### Crystals of space group R3m: a search by mean nearest-neighbour distance

Here we have 15 crystals of space group R3m, and we look for one with a mean nearest-neighbour distance of 2.62 Å, within 0.03 Å. The mean nearest-neighbour distance is calculated for one candidate at a time with SevenNet-l3i5 in SevenNet 0.13.0. We already have the mean atomic mass for all candidates, as listed here:

| candidate | mean atomic mass (u) |
|---|---|
| HfTiPb2O6 | 73.7 |
| SnPb4SeS4 | 115.5 |
| HfTiSiC | 66.6 |
| Al3BSb4 | 72.3 |
| Zr5AlSiC3 | 54.7 |
| TaGaGeC | 83.8 |
| Zr2Hf3C4N | 78.0 |
| Mg2Zn2CdO5 | 37.2 |
| Al2Cd4AgIr | 100.5 |
| In2SbP | 95.6 |
| Sb5As3 | 104.2 |
| Mg3Al2O6 | 20.3 |
| Al2CO | 20.5 |
| AlIn3As2P2 | 72.9 |
| SiC3 | 16.0 |

We can use a trend seen in earlier results for crystals of space group R3m. Those with a higher mean atomic mass mostly have a larger mean nearest-neighbour distance, which tells us where to look. We start with SiC3. Its mean nearest-neighbour distance comes out as 1.65 Å. That is too low, so next we try a crystal with a higher mean atomic mass: Al2Cd4AgIr, whose mean atomic mass is 100.5 u. It gives 2.72 Å. With a straight line through the last two results, the target should be at a mean atomic mass of about 92.6 u. Nearest to that among the rest is In2SbP, at 95.6 u, which gives 2.67 Å. Since the result is too high, the next candidate should have a lower mean atomic mass. We take TaGaGeC (83.8 u) and get 2.12 Å. Here the search comes to an end without a hit. To see why, look at the range: based on what we have computed and the rule behind the search, the mean atomic mass should sit between 83.8 u and 95.6 u. Every candidate still left lies outside it. Of the crystals we did compute, In2SbP came closest, with 2.67 Å.